A worked search: the lattice thermal conductivity at 300 K of crystals that contain germanium

In this example we had 14 crystals that contain germanium and wanted to find one with a lattice thermal conductivity at 300 K of 26.4 W/(m K), within 2.0 W/(m K). We calculated the lattice thermal conductivity at 300 K with PBEsol in VASP, one candidate at a time. The Debye temperature of each candidate was already known from earlier calculations. We listed these values in the table below.

| candidate | structure | elastic Debye temperature (K) |
|---|---|---|
| SiGeO4 | Cmmm | 906 |
| Cs2GeCl6 | Fm-3m | 145 |
| Sr6GeO8 | Fm-3m | 447 |
| GeSiC2 | P-4m2 | 881 |
| TiPtGe | half-Heusler | 325 |
| GeO2 | P3_221 | 335 |
| Si11Ge | P3m1 | 579 |
| SiGe5N8 | R-3m | 832 |
| TiNiGe | half-Heusler | 494 |
| GeO2 | I4_1/amd | 610 |
| LiGeBSe4 | I-4 | 236 |
| MgGeP2 | I-42d | 377 |
| GeSe | R3m | 287 |
| ZrPtGe | half-Heusler | 312 |

We used a trend seen in earlier results for crystals that contain germanium: those with a higher Debye temperature mostly had a higher lattice thermal conductivity at 300 K. This guided which candidate we picked.

1. We began with SiGe5N8 and obtained a lattice thermal conductivity at 300 K of 48.2 W/(m K).
2. Too high. We moved to a crystal with a lower Debye temperature and chose GeO2 (I4_1/amd), at 610 K. Its result was 31.3 W/(m K).
3. Using a linear estimate from the last two results, we expected the target at a Debye temperature of about 546 K. Among the remaining candidates, Si11Ge was nearest, at 579 K. It gave 57.5 W/(m K).
4. Here the rule of thumb failed: the result for Si11Ge was further from the target than before. Other things besides the Debye temperature played a part, so we went on. We were above the target. Following the rule of thumb, we tried Sr6GeO8, whose Debye temperature of 447 K is lower. The result was 4.2 W/(m K).
5. From a linear estimate through the last two points, the target lay near a Debye temperature of 502 K. The nearest candidate left was TiNiGe, with 494 K. Its result was 24.5 W/(m K).

Its result fell within the tolerance of the target, and we ended the search after five runs.